Screening crystals that contain oxygen by their Fermi velocity

Our goal is a Fermi velocity of 7.10 ×10⁵ m/s, within 0.20 ×10⁵ m/s, and the candidates are 10 crystals that contain oxygen. Each is calculated separately with PW91 using SIESTA 5.4.2. Earlier calculations give the volume per atom of each candidate, and these values are listed in the table below.

```
candidate  structure  volume per atom (Å³)
CuO         P4_2/mmc                  11.2
TlAuO2          R-3m                  15.0
MgCuO2          R-3m                   9.8
WO2F          P4/mmm                  14.8
LaO        rock salt                  17.3
WClO2         P4/mmm                  17.8
GaCuO2           R3m                  12.6
WBrO2         P4/mmm                  19.1
CoPtSeO          R3m                  14.3
AlCuO2           R3m                  11.5
```

In earlier results for crystals that contain oxygen, a larger volume per atom has mostly been accompanied by a higher Fermi velocity. We use this trend to decide which of the candidates to examine. For the first candidate, CuO, the Fermi velocity is found to be 2.98 ×10⁵ m/s. Because the last value is too low, the next candidate should have a larger volume per atom. LaO, at 17.3 Å³, is chosen and yields 7.03 ×10⁵ m/s. Because this result meets the target of 7.10 ×10⁵ m/s within the tolerance, this crystal is the one the search was after.